# Target gap between filled and empty levels of LaAlO3 (R-3c) by varying the share of Al replaced by Ni

At which share of Al replaced by Ni does the gap between filled and empty levels of LaAlO3 (R-3c) reach 5.37 eV, within 0.30 eV? Calculations with HSE06 in VASP answer this. These calculations use structures relaxed with r2SCAN. The calculations are limited to 0, 7.14, 12.5 and 25 %.

The run at 12.5 % comes first and gives 1.60 eV. The value is too low. With only one point, the direction is unclear, so we try 7.14 %, which gives 1.75 eV. Still short of the target after the last step, we go further to 0 %, which yields 5.33 eV. This lies close enough to the target of 5.37 eV, and the search is complete after three runs.